Question: which of 13 crystals that contain phosphorus reaches a minimum direct gap of 2.360 eV, within 0.090 eV? I answer it one calculation at a time, with PW91 in GPAW. Structural relaxation was done separately, with PBE.

The mean atomic mass of each candidate is already known:

```json
[
  {"candidate": "AlP", "structure": "wurtzite", "mean atomic mass (u)": 29},
  {"candidate": "K4ZnP2", "structure": "R-3m", "mean atomic mass (u)": 41},
  {"candidate": "Al3As2PO12", "structure": "C2", "mean atomic mass (u)": 25},
  {"candidate": "AlIn2AsP2", "structure": "P3m1", "mean atomic mass (u)": 66},
  {"candidate": "K2Sn2SbP", "structure": "P3m1", "mean atomic mass (u)": 78},
  {"candidate": "BaCu2PI", "structure": "I4mm", "mean atomic mass (u)": 84},
  {"candidate": "Ga2AsP", "structure": "Pmc2_1", "mean atomic mass (u)": 61},
  {"candidate": "Al6As5P", "structure": "P3m1", "mean atomic mass (u)": 47},
  {"candidate": "Tl3PBr6", "structure": "Fm-3m", "mean atomic mass (u)": 112},
  {"candidate": "GaInAsP", "structure": "Pmn2_1", "mean atomic mass (u)": 73},
  {"candidate": "K2Pb2SbP", "structure": "P3m1", "mean atomic mass (u)": 108},
  {"candidate": "SnPTe3", "structure": "P2_1/c", "mean atomic mass (u)": 106},
  {"candidate": "Al6AsP5", "structure": "P3m1", "mean atomic mass (u)": 33}
]
```

For crystals that contain phosphorus, I know from earlier results that the minimum direct gap is mostly smaller when the mean atomic mass is higher. I pick candidates accordingly.

Starting with Tl3PBr6: 0.660 eV.

Below target. The next choice is AlIn2AsP2, with a lower mean atomic mass of 66 u, giving 0.790 eV.

Too low a result was obtained, and the next candidate, Al3As2PO12, was picked for its lower mean atomic mass of 25 u. Its result is 4.216 eV.

A straight line through the last two results puts the target at a mean atomic mass of about 47 u. Of those left, Al6As5P comes nearest, at 47 u. It gives 1.656 eV.

A linear estimate gives a mean atomic mass of about 41 u. Among the remaining candidates, K4ZnP2 is closest with 41 u. It gives 1.023 eV.

Against expectation, K4ZnP2 ends up further from the target. Other things besides the mean atomic mass matter. I carry on. To raise the value, you take AlP, with a lower mean atomic mass (29 u), and obtain 2.391 eV.

This crystal meets the target. Done after six runs.